**A target electron affinity among films with (11-20) faces**

The task is to find which of 16 films with (11-20) faces has an electron affinity of 4.131 eV, within 0.050 eV. The electron affinity is calculated for one candidate at a time with PBEsol in VASP 6.6.1.

For each candidate, the band gap is already known from earlier calculations:

| candidate | crystal structure | film | band gap (eV) |
|---|---|---|---|
| Al2SbP(11-20) | R3m | 10.3 Å | 0.336 |
| ZnS(11-20) | wurtzite | 9.5 Å | 2.624 |
| CaGe2(11-20) | P6_3mc | 8.0 Å | 0.386 |
| AlSb(11-20) | wurtzite | 8.7 Å | 1.223 |
| Cd2Hg2Te3Se(11-20) | P3m1 | 6.8 Å | 1.330 |
| In2AsP(11-20) | R3m | 10.6 Å | 0.859 |
| GaInSbP(11-20) | R3m | 8.5 Å | 0.920 |
| Sc2O3(11-20) | R3m | 6.8 Å | 3.199 |
| Al3Ga2As3P2(11-20) | R3m | 5.9 Å | 0.259 |
| Zn2Hg3Te4Se(11-20) | R3m | 4.4 Å | 1.660 |
| Al3Ga2Sb5(11-20) | R3m | 4.3 Å | 1.241 |
| Al2AsP(11-20) | P3m1 | 11.9 Å | 1.534 |
| MgZn2Se3(11-20) | P3m1 | 6.1 Å | 2.155 |
| Ge4SnTe4Se(11-20) | R3m | 4.2 Å | 0.526 |
| Sc2SeSO(11-20) | P6_3mc | 5.3 Å | 1.513 |
| In5BiSb4(11-20) | R3m | 9.3 Å | 0.643 |

The choice of candidate follows a trend from earlier results for films with (11-20) faces: where the band gap is larger, the electron affinity is mostly smaller.

The search starts with Al3Ga2As3P2(11-20), which gives 5.100 eV. To lower the result, the search moves to a larger band gap, choosing Al2AsP(11-20) (1.534 eV). Its result is 3.981 eV. The last two results define a straight line that meets the target at a band gap of about 1.363 eV. The nearest remaining candidate, Cd2Hg2Te3Se(11-20) at 1.330 eV, yields 4.076 eV. From the last two results, a linear estimate puts the target at about 1.212 eV in band gap. Among those left, AlSb(11-20) is nearest at 1.223 eV, and its result is 3.856 eV. The rule of thumb fails for AlSb(11-20), whose result is further from the target. Other factors besides band gap play a part, and the search continues. To raise the result, the search moves to a smaller band gap, choosing In2AsP(11-20) (0.859 eV). Its result is 4.155 eV. The result is close enough to the target, and the search stops at this crystal.